The task is to find the biaxial strain in the (001) plane at which the mean nearest-neighbour distance of ZrAlB4 (Pmmm) reaches 1.9689 Å, within 0.0009 Å, using LDA calculations in CP2K 2026.2. The available settings were limited to -1, 0, +1 and +2 %.

A first run is made at 0 % and gives 1.9634 Å.

It is known that stretching a crystal usually moves its atoms apart. With the current value too low, this points to +1 %, and the result there is 1.9689 Å. With this value inside the tolerance, the search stops after two runs.